I wanted to find the shear strain between [110] and [001] at which the band gap of CaS (rock salt) reaches 2.195 eV, within 0.009 eV, using PBE calculations in Quantum ESPRESSO. The available settings are limited to 0, +2.25, +4.5 and +6.75 %, and I have no runs at any other value.

I started at 0 % and obtained 2.383 eV. I started at the end of the available range and got a value that was too high. That leaves only the settings on one side, and I continued with +2.25 %, which gave 2.323 eV.

From a straight line through the last two runs I expected the target near +7.0 %. The run at +6.75 %, the nearest setting, gave 2.193 eV. The result lies within the tolerance of the target, so no further runs are needed.